**Finding the number of layers that gives MgCl2 (CdI2 type) a chosen minimum direct gap**

For MgCl2 (CdI2 type), we search for the number of layers that brings the minimum direct gap to 5.8 eV, accepting any result within 0.1 eV. All runs use rVV10 in Quantum ESPRESSO. All calculations start from structures previously relaxed with PBE+D3(BJ). Runs are available at 1, 2, 3 and 4 layers and at no other settings.

At 4 layers, the starting point, the calculation yields 5.5 eV. With the starting setting at the edge of what is available and its result below the target, the search can only proceed in one direction. It moves to 3 layers, where the calculation returns 5.6 eV. The result moved the right way but is still short of the target, so we go on to 1 layer, which gives 6.0 eV. With the target between the values at 1 layer and 3 layers, the next setting is 2 layers, inside that range, and it yields 5.8 eV. This is within the tolerance, so the search is complete.

For reference, the runs are listed below in the order in which they were made.

\begin{tabular}{lr}
\hline
layers & minimum direct gap (eV) \\
\hline
4 & 5.5 \\
3 & 5.6 \\
1 & 6.0 \\
2 & 5.8 \\
\hline
\end{tabular}